We look for a crystal among 8 films that contain bromine whose band gap is 1.160 eV, to within 0.200 eV. Each candidate is calculated in turn with PBE, using Quantum ESPRESSO 7.5. For each candidate, the mean nearest-neighbour distance is already known from previous calculations. The values are:

```
candidate	crystal structure	film	mean nearest-neighbour distance (Å)
ScV2BrN2(11-20)	P-6m2	6.2 Å	2.0452
Ti2BrN(11-20)	P-6m2	9.3 Å	2.2049
Hg2PBr(11-20)	R3m	4.3 Å	2.4826
K3BrCl2(001)	Immm	20.7 Å	3.1720
MnPBr(100)	Pca2_1	5.8 Å	2.3301
SrCaBr4(11-20)	R-3m	5.2 Å	2.9263
ZnHgBiBr(11-20)	P3m1	7.0 Å	2.6906
CuBr(110)	zinc blende	12.1 Å	2.3764
```

In earlier results for films that contain bromine, crystals with a larger mean nearest-neighbour distance were mostly found to have a larger band gap. This is taken into account when selecting the next candidate.

1. We start with Hg2PBr(11-20), which gives 2.031 eV.
2. Since the value is too high, the next candidate is MnPBr(100), with a smaller mean nearest-neighbour distance of 2.3301 Å. Its result is 0.000 eV.
3. From a linear estimate through the last two results, the target lies near a mean nearest-neighbour distance of 2.4172 Å. The closest remaining candidate is CuBr(110), at 2.3764 Å, which gives 1.157 eV.

This crystal therefore meets the requirement, which completes the search.